The goal is to find, among 8 sheets that contain platinum, one with an ionisation energy of 6.205 eV ± 0.030 eV. Each candidate is calculated with rev-vdW-DF2 in CP2K 2026.2.

The mean nearest-neighbour distance of each candidate is known from earlier calculations:

| candidate | form | mean nearest-neighbour distance (Å) |
|---|---|---|
| PtSnSe2S2 | 2 layers | 2.4991 |
| PtS2 | turned 180°, S over S | 2.4004 |
| Pt3Te2Se4 | single layer | 2.5752 |
| HfPtS4 | single layer | 2.4510 |
| Pt3Se4S2 | single layer | 2.4720 |
| PtSnS4 | 2 layers | 2.4475 |
| PtSnSe3S | 2 layers | 2.5277 |
| PtSnSe4 | single layer | 2.5833 |

In earlier results for sheets that contain platinum, the ionisation energy is mostly lower where the mean nearest-neighbour distance is larger. The search relies on this within these crystals.

Starting with PtSnSe3S, we obtain an ionisation energy of 5.559 eV. The result is below the target. We move to a smaller mean nearest-neighbour distance and try PtS2 (2.4004 Å), which gives 6.188 eV. It is the crystal that was looked for, found after two runs.